Locating the wanted Young's modulus among crystals that contain nickel

Goal: a Young's modulus of 223.2 GPa, within 8.0 GPa, among 14 crystals that contain nickel. One candidate per run, calculated with MACE-MPA-0 in MACE 0.3.16. The table lists the volume per atom for each candidate, taken from earlier calculations.

```
candidate            volume per atom (Å³)
In2Ni3Au (P6/mmm)                  17.217
Fe3CoNi8 (C2/m)                    11.181
Fe3NiPt3Ir (P2/m)                  13.910
Fe3NiCuPt (Pm)                     12.643
Ni3Ag2Sn2 (C2/m)                   17.682
Mn2ZnNi3 (P4/mmm)                  12.420
TaNbV2Ni12 (Fmm2)                  11.870
Mn2Fe3Ni3Pt4 (Amm2)                13.390
CoNiPtRu (P4mm)                    12.925
ZrHfNiP (Pm)                       16.359
InNiAuSn (P3m1)                    20.356
NiIr (Imma)                        12.951
MnFe3Ni5Pt3 (Pmmm)                 12.770
GaNiPdAs (Pmn2_1)                  15.293
```

Earlier results for crystals that contain nickel indicate that those with a larger volume per atom mostly have a lower Young's modulus, and the search uses this.

Ni3Ag2Sn2 comes first and gives 59.3 GPa.

This is too low, so the next candidate has a smaller volume per atom: Mn2ZnNi3, with 12.420 Å³. It gives 153.5 GPa.

Too low. A candidate with a smaller volume per atom is next, Fe3CoNi8 (11.181 Å³), which gives 260.7 GPa.

Linear estimate: volume per atom of about 11.614 Å³. Nearest remaining candidate: TaNbV2Ni12 (11.870 Å³), giving 225.0 GPa.

This is the crystal being looked for. The search ends after four runs.